Calculations with optB88-vdW, run in SIESTA, are used here to find which of 8 films with (110) faces has an ionisation energy of 8.263 eV, within a tolerance of 0.200 eV, testing one candidate at a time. Before these calculations, each structure was relaxed with another method, PBE.

The starting point is the band gap of each candidate, which earlier calculations have already supplied:

| candidate | crystal structure | film | band gap (eV) |
|---|---|---|---|
| Ca3BN3(110) | P4/mmm | 10.1 Å | 0.899 |
| TiPtSi(110) | half-Heusler | 10.4 Å | 0.161 |
| SiGeO4(110) | C222_1 | 5.1 Å | 4.196 |
| MgHfN2(110) | I-42d | 8.6 Å | 1.327 |
| HgTe(110) | zinc blende | 4.7 Å | 1.561 |
| ScAuGe(110) | half-Heusler | 4.4 Å | 0.403 |
| SiC(110) | zinc blende | 6.2 Å, H-capped | 2.641 |
| YNbO4(110) | C2/c | 4.8 Å | 3.736 |

Previous results for films with (110) faces point to a pattern. Those with a larger band gap tend to have a higher ionisation energy, and this pattern steers the search.

First in line is ScAuGe(110), with a result of 4.084 eV. The last result lies below the target, which calls for a larger band gap. The candidate SiGeO4(110), at 4.196 eV, yields 8.639 eV. Following a straight line through the latest pair of results gives a band gap of about 3.883 eV. At 3.736 eV, YNbO4(110) is the closest candidate left, and it gives 6.307 eV. So the search ends without finding the crystal it was looking for. Taken together, the earlier results and the search rule narrow the band gap down to between 3.736 eV and 4.196 eV, a window that none of the remaining candidates enters. The nearest approach to the target of 8.263 eV was made by SiGeO4(110), with 8.639 eV.